### Matching a set ionisation energy within films that contain indium

The task is to find, among 10 films that contain indium, the one with an ionisation energy of 5.399 eV within 0.050 eV. Calculations with LDA in GPAW 26.7.0 treat the candidates one by one.

For each candidate, the band gap is already known from earlier calculations:

| candidate | crystal structure | film | band gap (eV) |
|---|---|---|---|
| InSb(110) | zinc blende | 13.7 Å | 0.491 |
| InAlSb2(11-20) | R3m | 4.4 Å | 1.205 |
| ScIn3Te4(100) | – | 8 Å, Te at the surface | 0.601 |
| InBAs2(11-20) | R3m | 7.5 Å | 0.428 |
| InHO2(100) | Pmn2_1 | 4.9 Å | 1.556 |
| InP(110) | – | 12 Å, P at the surface | 1.025 |
| InAs(110) | zinc blende | 10.7 Å | 0.586 |
| ScIn3Te2S2(100) | – | 8 Å, S at the surface | 0.860 |
| In2O3(0001) | R-3c | 9.6 Å | 1.500 |
| AlInSbN(11-20) | R3m | 3.8 Å | 1.599 |

For films that contain indium, earlier results link a larger band gap to a higher ionisation energy in most cases. The choice of the next candidate follows this trend. The first candidate is In2O3(0001). Its ionisation energy is 6.726 eV. The value is too high, so InSb(110), with a smaller band gap of 0.491 eV, comes next and gives 4.701 eV. A linear estimate from the last two results places the target near a band gap of 0.839 eV. The closest candidate left is ScIn3Te2S2(100), at 0.860 eV, which yields 5.888 eV. By a linear estimate, the target corresponds to a band gap of about 0.708 eV. Of the candidates left, ScIn3Te4(100) with 0.601 eV comes closest and returns 5.265 eV. After four runs, the search stops with no crystal found. The results and the guiding rule give the wanted crystal a band gap between 0.601 eV and 0.860 eV, yet none of the untried candidates lies there. ScIn3Te4(100) comes closest, with 5.265 eV.